Finding the thickness of a film with (110) faces that gives ScAl2GaN4 (P4mm) a chosen surface energy

The aim here is to find the thickness of a film with (110) faces that gives ScAl2GaN4 (P4mm) a surface energy of 0.92 J/m² within 0.01 J/m². All calculations were done with PBE in Quantum ESPRESSO 7.5. Only 4.3, 6.4, 8.6 and 10.7 Å can be used as settings.

Starting at 8.6 Å, I obtain 0.87 J/m². The value is too low. Since one run alone does not indicate the direction, I tried 4.3 Å next and obtained 0.96 J/m². Since the results at 4.3 Å and 8.6 Å bracket the target, the next run was at 6.4 Å, between the two. It yields 0.93 J/m². The value is within the tolerance, so the search was complete after three runs.